The biaxial strain in the (010) plane is varied until the calculated band gap of SiO2 (C222_1) comes within 0.006 eV of 7.307 eV. All runs use HSE06 in VASP. Calculations can be carried out only at the following settings: 0, +0.8, +1.6 and +2.4 %.

A first calculation at 0 % gives a value of 7.399 eV. At the limit of the range the value obtained was higher than required. The search therefore moves inward to +1.6 %, for which the calculation gives 7.306 eV. This result lies within the tolerance, and the search ended. By interpolation between the calculated points, the setting for exactly 7.307 eV is about +1.583 %.